The question for InSb (zinc blende) is this: at which biaxial strain in the (110) plane does its minimum direct gap come to 0.23 eV, within 0.02 eV? Calculations with HISS+SOC in the unnamed code will tell us. The calculations, however, can be carried out only at -1, 0, +1 and +2 %, so any answer has to come from among these settings.

The first run, at 0 %, gives 0.49 eV. Since the result is too high and one point does not reveal the direction, we try +2 % next and obtain 0.22 eV. This meets the target of 0.23 eV within the tolerance, which brings the search to an end. Between the runs, interpolation puts the point of exactly 0.23 eV near +1.93 %.